Using SevenNet at the SevenNet-l3i5 level, we search for the share of Nb replaced by Ta that brings the bulk modulus of LiNbGeO5 (Pnma) to 95.26 GPa within 0.50 GPa. The accessible settings are limited to 25, 50, 75 and 100 %.

At 100 %, the initial calculation yields 102.08 GPa.

Starting from the outermost setting produced a result that was too high. This leaves one side of the range, and 50 % is tried next, giving 95.53 GPa.

Agreement with the target of 95.26 GPa is within the tolerance, which concludes the search after two runs.